Our task is to find, among 10 crystals of three elements, a crystal whose density equals 6.696 g/cm³ within 0.200 g/cm³. Calculations with PBE+D3(BJ) in the unnamed code are carried out for one candidate at a time.

The known values of the mean atomic mass for the candidates are given in the following table.

| candidate | mean atomic mass (u) |
|---|---|
| KAlTe2 (Amm2) | 80.32 |
| CdSnO3 (R-3) | 55.82 |
| Al3B5P8 (Pm) | 23.92 |
| ZrVS4 (P2/m) | 45.07 |
| ZnPbI4 (R-3m) | 130.03 |
| MgTiO3 (P4mm) | 24.03 |
| Hf2SeS3 (P-3m1) | 88.69 |
| PtSeS (C2) | 102.04 |
| SiGeP2 (Cm) | 40.67 |
| Hf5Se3S7 (P3m1) | 90.25 |

Earlier results for crystals of three elements show that those with a higher mean atomic mass mostly have a higher density as well. This guides the choice of the next candidate. We begin with PtSeS, for which the calculation gives 9.070 g/cm³. Too high a value calls for a lower mean atomic mass. The next candidate is ZrVS4, at 45.07 u, and it yields 3.975 g/cm³. A linear estimate from the last two results places the target near a mean atomic mass of 75.49 u. The closest remaining candidate is KAlTe2, with 80.32 u. It yields 4.269 g/cm³. Since the value is too low, the next candidate should have a higher mean atomic mass. We choose Hf5Se3S7 (90.25 u), which gives 6.685 g/cm³. This crystal is therefore the one sought, and the search ends here.